This search looked for an elastic constant C13 of 29.62 GPa, within 3.00 GPa, among 8 crystals that contain indium. The elastic constant C13 was computed candidate by candidate with revPBE+D3(BJ) in CP2K 2026.2. The table below records the mean nearest-neighbour distance of each candidate, taken from earlier calculations.

| candidate | mean nearest-neighbour distance (Å) |
|---|---|
| AlInO3 (R32) | 1.9760 |
| InSe (P6_3/mmc) | 2.6606 |
| InN (wurtzite) | 2.1752 |
| In2SbP (R3m) | 2.6224 |
| AlIn2Sb3 (P3m1) | 2.7280 |
| InAlSb2 (P-4m2) | 2.6974 |
| AlIn2As3 (P3m1) | 2.5288 |
| InTe (P6_3/mmc) | 2.8202 |

The search drew on earlier results for crystals that contain indium, in which a larger mean nearest-neighbour distance mostly coincided with a lower elastic constant C13.

For InSe, the first candidate, the result was 16.33 GPa.

Since the value fell short of the target, In2SbP was chosen for its smaller mean nearest-neighbour distance of 2.6224 Å. Its result was 30.76 GPa.

It matched 29.62 GPa within the tolerance, which identified it as the crystal looked for. The search took two runs.